Which of the crystals that contain arsenic has the wanted density

Among 11 crystals that contain arsenic, we look for a density of 5.4 g/cm³, within 0.2 g/cm³. Calculations with LAK in VASP 6.6.1 test the candidates one after another.

The mean atomic mass of each candidate is already known:

\begin{tabular}{lr}
\hline
candidate & mean atomic mass (u) \\
\hline
AlAs (NiAs type) & 51 \\
Al4Sb3As (Cmmm) & 69 \\
KMgAs (P4/nmm) & 46 \\
Y2AsPO8 (I-4m2) & 34 \\
Al2In2Sb3As (Amm2) & 90 \\
Al5As2P3 (I-4m2) & 38 \\
Ca3SbAs (Pmm2) & 63 \\
Al2AsP (R3m) & 40 \\
TaNbAs4 (P2/c) & 96 \\
TaAs (P-62m) & 128 \\
ZnGeAs2 (I-42d) & 72 \\
\hline
\end{tabular}

A rule from earlier results applies to crystals that contain arsenic. Those with a higher mean atomic mass mostly have a higher density. So the mean atomic mass guides the choice.

1. First up: Al5As2P3, with a density of 2.9 g/cm³.
2. This falls short. A higher mean atomic mass should help, so Al4Sb3As is tried. Its mean atomic mass is 69 u, its result 5.3 g/cm³.

It meets the tolerance. This crystal is the answer, found after two runs.